The aim here is to find the strain along [010] under uniaxial stress at which BaZr2PbO6 (Pmm2) has a transverse strain of 0.30 %, to within 0.03 %, using SevenNet-0 in SevenNet 0.13.0. Runs can be carried out at -1, -0.5, +0.5 and +1 % but not in between or beyond these settings.

Our first run is at +0.5 % and gives −0.14 %. It is well established that a crystal that is stretched in one direction usually shrinks across it. With the current value too low, the sensible next choice is −0.5 %, and it yields 0.14 %. A linear estimate through the two most recent results points to about −1.07 %. At −1 %, the nearest setting available, we get 0.28 %. This meets the tolerance, and the search ends here, having taken three runs in total.